Finding the biaxial strain in the (0001) plane that gives MgScGaO4 (R3m) a target density

This search looks for the biaxial strain in the (0001) plane that brings the density of MgScGaO4 (R3m) to 4.32 g/cm³, to within 0.01 g/cm³, using PET-OMAD-S calculations in UPET 0.3.1. The workflow accepts -1.6, -0.8, 0, +0.8 and +1.6 % as settings and no others.

The initial run is made at 0 % and gives 4.28 g/cm³. The current value is too low. Since stretching a crystal usually lowers its density, the next run uses −0.8 %, which gives 4.32 g/cm³. With 4.32 g/cm³ at −0.8 %, the target of 4.32 g/cm³ is met after two runs.